Among 11 cobalt-doped crystals that contain platinum, we want one whose change in volume per atom is −1.55 %, within 0.05 %. The change in volume per atom comes from MACE-MPA-0 calculations in MACE 0.3.16, one crystal at a time.

Here is the distance to the site's neighbours for each candidate, taken from earlier calculations.

| candidate | crystal structure | defect | mean distance to neighbours (Å) |
|---|---|---|---|
| PtP2 | Pa-3 | Co-doped, cell of 24 atoms | 2.290 |
| AuPt3 | Cu3Au type | Co-doped, cell of 32 atoms | 2.767 |
| MnPt8 | I4/mmm | Co-doped, cell of 27 atoms | 2.764 |
| PdPtSi | I-4m2 | Co-doped, cell of 24 atoms | 2.394 |
| NiPtSi | Imm2 | Co-doped, +3% biaxial strain in the (110) plane, cell of 24 atoms | 2.630 |
| FeNi6Pt | P4/mmm | Co-doped, cell of 32 atoms | 2.520 |
| Ni4Pt4Si5Ge3 | Pm | Co-doped, cell of 32 atoms | 2.572 |
| Al3CuPt | P3m1 | Co-doped, cell of 30 atoms | 2.609 |
| AlCu3Pt4 | I4/mmm | Co-doped, cell of 32 atoms | 2.667 |
| Cu3Pt | Cu3Au type | Co-doped, cell of 32 atoms | 2.591 |
| FeNiPt2 | P4/mmm | Co-doped, cell of 32 atoms | 2.689 |

This rule holds for cobalt-doped crystals that contain platinum in earlier results: if the distance to the site's neighbours is larger, the change in volume per atom is mostly larger too. It guides the search.

The search begins with Co-doped FeNi6Pt, which gives −1.33 %. The result is too high. Next comes a crystal with a smaller distance to the site's neighbours. We take Co-doped PdPtSi (2.394 Å) and get −1.35 %. The result is too high, so we go to a smaller distance to the site's neighbours. The next candidate is Co-doped PtP2 (distance to the site's neighbours 2.290 Å). We get −1.94 %. Result of the search: none. The wanted crystal should have a distance to the site's neighbours above 2.290 Å and below 2.394 Å. This follows from the search rule and the results so far. But no candidate we have not yet tried is in that range. The closest we got was −1.35 %, for Co-doped PdPtSi.